For ThPd2Si2 (I4/mmm), we look for the biaxial strain in the (001) plane that gives a volume per atom of 17.59 Å³ within 0.02 Å³, using PBEsol calculations in the unnamed plane-wave code. Runs are possible only at 0, +0.8, +1.6 and +2.4 %, and the search therefore stays within this set.

We start at 0 % and obtain 17.44 Å³.

The current value is too low. Since stretching a crystal usually gives it more volume, the search moves to +0.8 %, which gives 17.58 Å³. This lies within the tolerance, and the search ends after two runs.